Problem: at which strain along [100] under uniaxial stress does the density of NiCu (P4/mmm) reach 8.91 g/cm³, within 0.01 g/cm³? We answer this with MEAM calculations in LAMMPS 22 Jul 2025. Calculations are available only at the following settings: 0, +1, +2 and +3 %.

At +3 %, the first result is 8.84 g/cm³. So far the result is too low. We know that stretching a crystal usually lowers its density. Following that, the next run uses +1 % and yields 8.91 g/cm³. That value lies close enough to the target of 8.91 g/cm³, and the search stops after two runs.